### Tuning the volume per atom of Ni2SbAs (P-6m2) by pressure

We search for the pressure that brings the volume per atom of Ni2SbAs (P-6m2) to 15.105 Å³ within 0.040 Å³, using SCAN in VASP. Runs are available at 0, 2, 4 and 8 GPa and at no other setting.

The search begins at 0 GPa, which gives 15.327 Å³. It is known that pressure lowers the volume per atom. As the present result is too high, the search continues with 2 GPa and finds 15.113 Å³. The result lies within the tolerance, which ends the search after two runs.